**Dependence of the band gap of CuInS2 (I-42d) on thickness of a film with (110) faces**

At which thickness of a film with (110) faces does the band gap of CuInS2 (I-42d) equal 0.889 eV, within 0.020 eV? r2SCAN calculations in GPAW 26.7.0 are used to answer this. Runs are available at 3.9, 5.8, 7.8 and 9.7 Å and at no intermediate or further settings.

A first run at 5.8 Å results in 1.195 eV.
Too high a value was obtained. With only one run the direction is unknown, so a second one is done at 7.8 Å. It gives 0.948 eV.
The direction was right, but a larger step is needed. At 9.7 Å, the result is 0.888 eV.
The result is within the tolerance, which ends the search. In total, three runs were needed.